**Finding the pressure that gives Si3N4 (P6_3/m) a target volume per atom**

We look for the pressure that brings the volume per atom of Si3N4 (P6_3/m) to 9.902 Å³, allowing a deviation of 0.030 Å³. Each run uses PBEsol in Quantum ESPRESSO 7.5. The available settings are 0, 5, 10 and 15 GPa, and no other values can be run.

At 0 GPa, the first calculation gives 10.479 Å³. It is known that pressure lowers the volume per atom. Since the value so far is too high, this points the search toward 5 GPa, and that setting gives 10.273 Å³. The linear estimate from the last two runs is about 14.0 GPa. The closest setting we can use is 15 GPa, and there the result is 9.910 Å³. No more runs are needed, since this result is within the tolerance of the target.